**Biaxial strain in the (001) plane needed for a chosen maximum zone-centre phonon frequency without LO shift in HfSiO4 (Cmmm)**

Target: a maximum zone-centre phonon frequency without LO shift of 868 cm⁻¹ for HfSiO4 (Cmmm), within 3 cm⁻¹. Setting: biaxial strain in the (001) plane. Method: PET-OMAD-S in UPET. Runs can be done only at -3, -2, -1 and 0 %, and at no other settings.

First up is 0 %, giving 848 cm⁻¹. Run one used an extreme setting, and its value was too low. That leaves settings on one side only, and −1 % comes next, giving 870 cm⁻¹. This is close enough to 868 cm⁻¹, and the search ends. Interpolated between the runs, the precise target of 868 cm⁻¹ corresponds to about −0.91 %.